Which of 12 crystals that contain palladium has a maximum atomic spin moment of 0.9 μB, within 0.1 μB? The maximum atomic spin moment is calculated for one candidate at a time, with r2SCAN in VASP. All calculations were performed on structures previously relaxed with PBE.

Values of the density of states near the Fermi level from earlier calculations are given below for all candidates.

| candidate | DOS within 0.2 eV of the Fermi level (states/eV per atom) |
|---|---|
| MnNi2Pd (P4mm) | 0.82 |
| CoCuPd (P3m1) | 0.79 |
| Co3Pd (Cu3Au type) | 0.75 |
| FePd3 (Cu3Au type) | 0.62 |
| Fe2Co2NiPd3 (P2/m) | 0.66 |
| Fe2CoNiPd2 (Amm2) | 0.66 |
| FeCo2Pd (P4mm) | 0.78 |
| Fe2Pd3Pt3 (P-4m2) | 0.67 |
| CoNiPd2 (Pmm2) | 0.83 |
| Ni3Pd (Cmmm) | 0.84 |
| NiPd (C2/m) | 1.10 |
| CoPd (R-3m) | 1.10 |

Earlier results for crystals that contain palladium show that those with a higher density of states near the Fermi level mostly have a smaller maximum atomic spin moment. This was used to guide the choice of candidates. For the first candidate, CoNiPd2, a value of 2.2 μB is found. A crystal with a higher density of states near the Fermi level is required, as the last value is too high. NiPd, whose density of states near the Fermi level is 1.10 states/eV per atom, yields 0.9 μB. The target 0.9 μB is thereby met, so this crystal was taken as the one looked for.